This section reports on a search for the pressure at which NbAs (CsCl type) attains a shortest interatomic distance of 2.735 Å, with a tolerance of 0.002 Å. All runs use PBEsol in the unnamed code. It should be noted that results can be obtained only at -2, -1, 0, 0.3, 0.7, 1.5, 3, 5, 7.5 and 10 GPa.

The initial run was made at 0 GPa and produced 2.754 Å. The value obtained so far is too high. Since pressure usually brings the atoms closer together, the next run was made at 0.3 GPa, which gives 2.753 Å. On a straight-line estimate through the last two results, the target lies at about 5.70 GPa. The next run was therefore made at 5 GPa, the nearest possible setting, and gave 2.731 Å. The target is bracketed by the runs at 0.3 GPa and 5 GPa. An intermediate setting, 1.5 GPa, gives 2.747 Å. Since the target falls between the values obtained at 1.5 GPa and 5 GPa, an intermediate setting, 3 GPa, was chosen next. The result was 2.740 Å. Although the target of 2.735 Å lies between the results of the neighbouring settings 3 GPa and 5 GPa, neither result is within the tolerance, and the search concludes here. The closest is 5 GPa, with 2.731 Å. A linear estimate between the two results puts the target near 4.11 GPa.